Calculations with PBE+D3(BJ) in the unnamed plane-wave code are carried out at several settings of strain along [11-20] under uniaxial stress in order to determine where the density of MnBi2Te4 (R-3m) reaches 7.623 g/cm³, within 0.008 g/cm³. Calculations are available only at the following settings: 0, +1.5, +3 and +4.5 %.

An initial calculation at 0 % yields 7.639 g/cm³. The present value is too high. As stretching a crystal usually lowers its density, the appropriate next setting is +1.5 %. The calculation at this setting gives 7.601 g/cm³. For the neighbouring settings 0 % and +1.5 %, the calculated values enclose the target of 7.623 g/cm³. Neither is within the tolerance, so the search closes without a result. The closest value, 7.639 g/cm³, belongs to 0 %, and a linear estimate places the target near +0.6 %.